The task is to find, among 9 crystals that contain indium, a crystal whose bulk modulus is 201.0 GPa within 5.0 GPa. Each candidate is computed in turn with LDA in Quantum ESPRESSO. The formation energy of each candidate is known from earlier calculations and is listed in the table below.

\begin{tabular}{lrr}
\hline
candidate & structure & formation energy (eV/atom) \\
\hline
GaInO3 & P6\_3/mmc & -2.07 \\
ScInN2 & P-4m2 & -1.05 \\
InN & zinc blende & -0.20 \\
GaInSb2 & P-4m2 & -0.09 \\
InP & wurtzite & -0.21 \\
YSc2InN4 & Pmm2 & -1.64 \\
YAlIn2N4 & P2/m & -0.78 \\
Sc3InN & Pm-3m & -1.37 \\
GaInAs2 & P-4m2 & -0.24 \\
\hline
\end{tabular}

Among crystals that contain indium, earlier results show that the bulk modulus is mostly lower where the formation energy is higher. This rule guides the search.

1. For InN, the first candidate, the result is 148.7 GPa.
2. To bring the value up, the next candidate has a lower formation energy: YAlIn2N4 (−0.78 eV/atom). It returns 182.1 GPa.
3. Drawing a straight line through the last two points suggests a formation energy of roughly −1.11 eV/atom. We take ScInN2, with −1.05 eV/atom, and obtain 151.2 GPa.
4. Contrary to expectation, ScInN2 takes us further from the target, a sign that formation energy is not all that counts. We continue searching. As the value falls short of the target, the next candidate should have a lower formation energy. This is YSc2InN4, at −1.64 eV/atom, which gives 202.6 GPa.

With this crystal the search ends after four runs.